We search 14 crystals that contain magnesium for a formation energy of −0.610 eV/atom within 0.080 eV/atom, running PBEsol in VASP on one candidate after another. The following table gives the mean nearest-neighbour distance of the candidates, taken from earlier calculations.

| candidate | structure | mean nearest-neighbour distance (Å) |
|---|---|---|
| BaSrMgTeO6 | F-43m | 2.1282 |
| MgCd5Se3S3 | P3m1 | 2.5449 |
| LuMgAl3In3 | P-4m2 | 3.0104 |
| LaMg4Si3 | P4/mmm | 2.6926 |
| MgZn3Te4 | P-43m | 2.6558 |
| Mg4Pb4SeS7 | Cm | 2.5663 |
| Mg2ZnCdO4 | Pm | 1.9896 |
| MgZnTe2 | R3m | 2.6707 |
| MgScNO | P4/mmm | 2.1792 |
| MgCrO2 | R-3m | 2.0759 |
| Mg4Te2SeS | R3m | 2.5956 |
| MgGeTe3 | Pm | 2.8089 |
| MgSnSe2 | P-6m2 | 2.7761 |
| MgZn5O6 | P3m1 | 1.9731 |

Earlier results for crystals that contain magnesium show that a larger mean nearest-neighbour distance mostly goes with a higher formation energy. This guides the choice of the next candidate.

The first candidate is MgCd5Se3S3, with a formation energy of −0.704 eV/atom.

The result falls short of the target. We move to a larger mean nearest-neighbour distance and take Mg4Te2SeS (2.5956 Å), which yields −1.024 eV/atom.

The value for Mg4Te2SeS goes the wrong way despite its mean nearest-neighbour distance. The rule of thumb has limits, and the search carries on. To raise the value, we pick a crystal with a larger mean nearest-neighbour distance, MgSnSe2 at 2.7761 Å. It gives −0.676 eV/atom.

That value meets the target, which identifies this crystal and ends the search.